Goal: a volume per atom of 16.332 Å³ for TiTaMo4 (Amm2), within 0.009 Å³, by adjusting the strain along [001] under uniaxial stress. All runs use EAM in LAMMPS. Calculations can be run at 0, +0.8, +1.6 and +2.4 %, but not at values in between or beyond these.

Starting at 0 %, I get 16.218 Å³. So far the result has been too low. Stretching a crystal usually gives it more volume, which is why I chose +1.6 % for the next run. The result was 16.331 Å³. That is within the tolerance, so the search stops here.